# Maximum zone-centre phonon frequency without LO shift across crystals of three elements

This entry looks for a maximum zone-centre phonon frequency without LO shift of 234.3 cm⁻¹, to within 20.0 cm⁻¹, among 11 crystals of three elements, calculating one candidate at a time with PET-OMat-S in UPET. The table below collects the volume per atom of each candidate, known from previous calculations.

```
candidate,structure,volume per atom (Å³)
TaMoN2,P4/mmm,10.52
TiTaSi,P3_212,16.04
ReMoO6,P4/mbm,13.73
Au3SiSn3,Cm,23.45
WMoC,R3m,12.49
VRuN2,P4/mmm,9.42
Mg14ZnIn,Amm2,22.25
CoCuAs4,P-1,17.73
Cu5SeS4,R3m,18.20
CaHfPt10,P6/mmm,18.08
AlAsO4,P-42_1m,9.39
```

Within crystals of three elements, earlier results mostly pair a larger volume per atom with a lower maximum zone-centre phonon frequency without LO shift. The selection follows this.

A first calculation on Cu5SeS4 returns 315.7 cm⁻¹. Above target, so the next pick is Mg14ZnIn, whose volume per atom, 22.25 Å³, is larger. Result: 256.7 cm⁻¹. The result lies above the target, so the search moves to a larger volume per atom. Au3SiSn3, at 23.45 Å³, gives 245.0 cm⁻¹. Close enough to 234.3 cm⁻¹. This crystal is the one, found after three runs.